I look among 15 crystals that contain zinc for one with a minimum direct gap of 6.674 eV, to within 0.200 eV. Each candidate is calculated in turn with HSE06 in VASP. I did not relax the structures with the method used for these numbers. They were relaxed with PBEsol first. I already have the mean atomic mass for each of them:

```
candidate	mean atomic mass (u)
Zn2HgS3 (P3m1)	71
ZnGeO3 (R-3)	37
MgZnAsF (P-6m2)	46
MgZnSi2O6 (R3)	24
Zn3CdSe4 (Pm)	78
Zn2SeS (P6_3mc)	60
MgZnSeS (R3m)	50
ZnSnSb2 (I-42d)	107
Zn5TeS4 (I-4m2)	58
Zn2TeS (P6_3mc)	73
MgZnSe2 (P6_3mc)	62
Zn2CdHgTe4 (P3m1)	119
ZnPb4TeSe4 (P3m1)	134
TiZn2SnO6 (R3)	39
Zr4Zn3SnO12 (Im-3)	44
```

Among crystals that contain zinc, a higher mean atomic mass has mostly gone with a smaller minimum direct gap in earlier results, so I let the mean atomic mass guide my choice. Run 1 is Zn2HgS3, giving 1.802 eV. The result is too low. Next is MgZnSi2O6, with a mean atomic mass of 24 u, which is lower. It gives 6.796 eV. That is the one. I stop here.